# Choosing the pressure to tune the band gap of CdS (zinc blende)

We searched for the pressure that brings the band gap of CdS (zinc blende) to 1.078 eV within 0.009 eV, using LDA in GPAW. The possible settings are 0, 2, 4, 6 and 8 GPa, and no others.

The run at 2 GPa comes first and gives 0.991 eV. That is too low, and one run does not show which way to go, so a second run follows at 0 GPa. It gives 0.937 eV.

A linear estimate from the last two runs puts the target at about 5.2 GPa, so we run the closest setting, 6 GPa, and get 1.079 eV. That is within tolerance, so no further run is needed. The search took three runs.